Here is a search problem. For GaN (zinc blende), at which biaxial strain in the (110) plane does the minimum optical phonon frequency come to 500.3 cm⁻¹ within 3.0 cm⁻¹? The runs use PBE in CP2K. For this exercise, a calculation can be done at -2.4, -1.2, +1.2 and +2.4 %, but not in between or beyond these values.

We start at +2.4 %. The result is 480.0 cm⁻¹. We began at one end of the range and got a value below the target. The search can only continue in one direction now. Trying -1.2 % gives 525.7 cm⁻¹.

Drawing a straight line through the last two points, we expect the target near +0.8 %. We run the closest setting, +1.2 %, and get 499.6 cm⁻¹. The result falls within the tolerance, so the search is finished after three runs.